We look for the shear strain ε_xy that brings the energy above the undeformed crystal of BaS (rock salt) to 2.1 meV/atom, with a tolerance of 0.1 meV/atom, using PBEsol calculations in the unnamed plane-wave code. Calculations are possible at +0.29, +0.57, +0.86, +1.14, +1.43, +1.71 and +2 %, but not at any setting in between.

Starting at +0.29 %, we obtain 0.1 meV/atom. The current value is too low, and the energy rises as the crystal is deformed further. This points towards +1.14 %, where the result is 0.9 meV/atom. The last step went in the right direction but not far enough, so the next run is at +1.71 %. It gives 2.1 meV/atom. The target of 2.1 meV/atom is met within the tolerance, and the search ends here.